At which biaxial strain in the (001) plane does the band gap of SrFe2P4O14 (P-1) come to 0.310 eV within 0.010 eV? This was determined from a series of PBEsol calculations performed with VASP. Runs are available at -3, -1.5, 0, +1.5 and +3 % and at no other settings.

A calculation at +3 % gives a value of 0.595 eV.
Since the first run was made at an extreme setting and the value obtained was too high, the remaining settings all lie on one side. Of these, 0 % is the next, and it gives 0.440 eV.
The last two values, joined by a straight line, point to about -2.5 %. Since -3 % is the closest available setting, it was used next and gives 0.304 eV.
This meets the target within the tolerance, and the search is therefore complete.

A full record of the runs, in the order in which they were made, is given below.

```
strain (%)  band gap (eV)
3                   0.595
0                   0.440
-3                  0.304
```